We have 11 crystals of space group C2/m that contain nitrogen. We want one with a band gap of 1.0 eV, give or take 0.2 eV. Each candidate is calculated in turn with LDA in GPAW. These calculations use structures that were relaxed with PBEsol. For each candidate, the mean atomic mass is already known:

```
candidate,mean atomic mass (u)
Hf2CrN3,75
HgN2,76
Hf5N5O2,83
Zn3Si2GeN6,34
Sc5In2N7,39
Y2ScInN4,49
KNa2N9,18
ZrHf3N4,85
K2NaN9,19
Mg2CdC3N6,23
Sc5Al2N7,27
```

Among crystals of space group C2/m that contain nitrogen, a higher mean atomic mass mostly goes with a smaller band gap. Earlier results show this. It guides which candidate to try next.

We calculate Hf2CrN3 first. Its band gap is 0.0 eV. The result is too low. Sc5In2N7 has a lower mean atomic mass, namely 39 u. It comes out at 0.9 eV. That crystal meets the target of 1.0 eV. The search ends after two runs.